Here we search 10 crystals that contain lanthanum for a formation energy of -4.066 eV/atom, allowing 0.100 eV/atom either way. Every calculation is a PW91 run in GPAW, made for one candidate before moving on.

From earlier calculations, the mean nearest-neighbour distance of each candidate is already known, as listed below.

```
candidate           mean nearest-neighbour distance (Å)
LaYF6 (P2/m)                                      2.305
LaLuO3 (P3m1)                                     2.292
LaCu2 (P6/mmm)                                    2.725
La2O3 (P-3m1)                                     2.445
LaGa2 (P6/mmm)                                    2.790
LaYO3 (P3m1)                                      2.326
La2ScAlO6 (P4/mmm)                                2.087
LaH2 (fluorite)                                   2.448
LaLuF6 (P2/m)                                     2.289
LaH2F (P6/mmm)                                    2.373
```

Earlier results for crystals that contain lanthanum show that those with a larger mean nearest-neighbour distance mostly have a higher formation energy. We use this to guide the choice.

Take LaGa2 first. Its calculated formation energy is -0.693 eV/atom. Since the value is too high, we choose LaYO3, with a smaller mean nearest-neighbour distance of 2.326 Å, and obtain -3.496 eV/atom. A linear estimate from the last two results points to a mean nearest-neighbour distance of roughly 2.232 Å. Among those not yet tried, LaLuF6 lies nearest with 2.289 Å, and we obtain -4.037 eV/atom. With this result we have found the crystal sought, and the search ends.